The pressure is varied until the minimum direct gap of BaSe (rock salt) equals 1.97 eV to within 0.01 eV. Each run is a calculation with PBEsol in VASP. Runs can be carried out at 0, 0.5, 1 and 1.5 GPa only.

An initial calculation at 0 GPa yields 2.03 eV.

With the first run placed at the limit of the range and its value above the target, the choice of direction is fixed. The workflow proceeds to 1 GPa, for which the result is 1.97 eV.

This value agrees with the target of 1.97 eV within the tolerance, so no further run is required.